We sought, among 14 crystals that contain oxygen, a crystal with a minimum direct gap of 6.0 eV, within 0.2 eV. The minimum direct gap was calculated for one candidate at a time with PBE+D3 in GPAW. Prior to these calculations, the geometries were optimised with PBEsol.

For all candidates, the mean atomic mass is available beforehand, as listed below.

| candidate | structure | mean atomic mass (u) |
|---|---|---|
| SiO2 | P3_221 | 20.0 |
| BAsO4 | I-4 | 25.0 |
| Cu8SeSO2 | F-43m | 54.3 |
| BeO | P4_2/mnm | 12.5 |
| CaZnC2O6 | R-3 | 22.5 |
| CeO2 | fluorite | 57.4 |
| InAgO2 | R-3m | 63.7 |
| SiGePb2O8 | P3 | 53.6 |
| SiO2 | P6_222 | 20.0 |
| In2SiGeO7 | Cm | 40.2 |
| SnO2 | rutile | 50.2 |
| Mg2ZnCdO4 | P3m1 | 36.3 |
| MgZn2O3 | Cm | 33.8 |
| LaLuMgO4 | I4mm | 57.5 |

Earlier results for crystals that contain oxygen show that those with a higher mean atomic mass mostly have a smaller minimum direct gap, and this trend was used to guide the choice of candidates. We began with SnO2, obtaining a minimum direct gap of 1.0 eV. The result is under the target, so we moved to SiO2 (P3_221), a crystal with a lower mean atomic mass (20.0 u). Its value is 6.1 eV. The search thus ends with this crystal, whose value agrees with the target of 6.0 eV within the tolerance.